At which pressure does the volume per atom of MnNiSi (P6_3/mmc) come to 10.87 Å³? The answer is found by calculations with PBEsol in the unnamed code. A deviation of up to 0.03 Å³ is accepted. Calculations are restricted to the settings 0, 1.5, 3 and 6 GPa.

The starting setting is 0 GPa. The calculated value there is 11.10 Å³. The current value is too high. It is known that pressure lowers the volume per atom. The search therefore moves to 3 GPa, which gives 10.94 Å³. More change in the same direction is needed. The next run uses 6 GPa. It yields 10.78 Å³. For 3 GPa and 6 GPa, the two results lie on opposite sides of 10.87 Å³. These settings are neighbours, so no setting in between can be tried. Neither result is within the tolerance. The closer one is 10.94 Å³, from 3 GPa. Linear interpolation gives an estimate of about 4.3 GPa.